One candidate at a time, the minimum direct gap of 8 crystals of space group P3m1 is calculated with PBEsol in Elk 10.4.9 until one comes to 0.7 eV, within 0.1 eV. All calculations start from structures previously relaxed with r2SCAN. The mean atomic mass of each candidate is already known and is listed below.

| candidate | mean atomic mass (u) |
|---|---|
| YScAlN3 | 33.81 |
| BaMg2AsP | 58.37 |
| GaAlAs2 | 61.64 |
| Al6SbAs5 | 54.86 |
| AgGaS2 | 60.43 |
| SrMg2AsP | 48.43 |
| GaAlP2 | 39.66 |
| CaMg2AsP | 38.92 |

Trend from earlier results, limited to crystals of space group P3m1: higher mean atomic mass, mostly smaller minimum direct gap. Candidates are picked accordingly.

For CaMg2AsP, the first candidate, the minimum direct gap comes out as 1.9 eV.

To bring the value down, GaAlAs2 is taken next, with a higher mean atomic mass of 61.64 u. It gives 0.7 eV.

The target value 0.7 eV is met by this crystal, and the search stops.